Locating a wanted mean nearest-neighbour distance among crystals of space group R3m

We look for the crystal among 13 crystals of space group R3m whose mean nearest-neighbour distance is 2.647 Å, within 0.030 Å, and calculate the mean nearest-neighbour distance of one candidate at a time with rev-vdW-DF2 in VASP. The following table gives the known mean atomic mass of all candidates.

```json
[
  {"candidate": "Sc2Ge3Se6", "mean atomic mass (u)": 71.06},
  {"candidate": "As2TeO2", "mean atomic mass (u)": 61.89},
  {"candidate": "InB4P5", "mean atomic mass (u)": 31.29},
  {"candidate": "MgPbSe2", "mean atomic mass (u)": 97.36},
  {"candidate": "YGaGe2Te5", "mean atomic mass (u)": 104.65},
  {"candidate": "Mn2SbBr", "mean atomic mass (u)": 77.89},
  {"candidate": "AgPNCl", "mean atomic mass (u)": 47.08},
  {"candidate": "GaAgSeS", "mean atomic mass (u)": 72.16},
  {"candidate": "InGe2SbS5", "mean atomic mass (u)": 60.24},
  {"candidate": "InB4Sb5", "mean atomic mass (u)": 76.69},
  {"candidate": "BiSbTe2Se", "mean atomic mass (u)": 132.98},
  {"candidate": "ZnPbS2", "mean atomic mass (u)": 84.17},
  {"candidate": "InB4As5", "mean atomic mass (u)": 53.27}
]
```

Earlier results indicate that, within crystals of space group R3m, the mean nearest-neighbour distance is mostly larger where the mean atomic mass is higher. This trend guides the selection.

1. The search starts with As2TeO2, whose mean nearest-neighbour distance comes out at 2.372 Å.
2. To raise the result, the next candidate is ZnPbS2, whose mean atomic mass of 84.17 u is higher. It gives 2.470 Å.
3. A linear estimate calls for a mean atomic mass of about 124.41 u. The nearest candidate still untried is BiSbTe2Se, at 132.98 u, and its result is 3.039 Å.
4. From the last two results, a linear estimate places the target at a mean atomic mass of about 99.35 u. We choose MgPbSe2, whose mean atomic mass of 97.36 u is nearest, and obtain 2.668 Å.

With this result, the search has found the crystal it looks for.